**A crystal with a set minimum direct gap among crystals that contain zinc**

One at a time, 12 crystals that contain zinc are calculated with HSE06 in the unnamed plane-wave code until one reaches a minimum direct gap of 4.642 eV, within 0.200 eV. Before these calculations, all structures had been relaxed with PBEsol.

Each candidate's mean atomic mass is known in advance and listed below.

| candidate | structure | mean atomic mass (u) |
|---|---|---|
| InGaZnO4 | R3m | 45 |
| Zn5Te2Se2S | R3m | 77 |
| Mg2ZnGeO4 | P4mm | 31 |
| BaSrZn2S2O2 | Amm2 | 56 |
| ZnCd3HgSe5 | Cm | 100 |
| MgZn3S4 | P3m1 | 44 |
| ZnCu2O4 | I4_1/amd | 37 |
| Mg3Zn2O5 | R-3m | 28 |
| ZnSiSbP | I2_12_12_1 | 62 |
| ZnSnF6 | R-3 | 37 |
| Mg2ZnO3 | P-3m1 | 27 |
| Zn2CdHgS4 | P3m1 | 72 |

Among crystals that contain zinc, earlier results link a higher mean atomic mass to a smaller minimum direct gap in most cases. The search uses this.

For ZnCu2O4, the first candidate, the minimum direct gap comes out as 2.353 eV.

Since the result lies below the target, Mg2ZnO3 comes next, with a lower mean atomic mass of 27 u. Its value is 5.059 eV.

Drawing a straight line through the two latest points gives a mean atomic mass near 29 u, so Mg3Zn2O5 (28 u) is next. It gives 4.723 eV.

The search ends here. This crystal meets the target of 4.642 eV.